Runs with PBE in GPAW are used to find the thickness of a film with (010) faces at which the density of states near the Fermi level of WMoSi2Ge2 (Cmmm) equals 0.34 states/eV per atom within 0.03 states/eV per atom. Calculations are available only at the following settings: 4, 8.1, 12.1 and 16.2 Å.

A first calculation at 12.1 Å yields 0.44 states/eV per atom. Since the result is too high and one run cannot tell the direction, a second run follows at 4 Å. It gives 1.13 states/eV per atom.

The last step went the wrong way, so 16.2 Å, on the other side, comes next. It gives 0.36 states/eV per atom. Here the result meets the tolerance, and the search ends.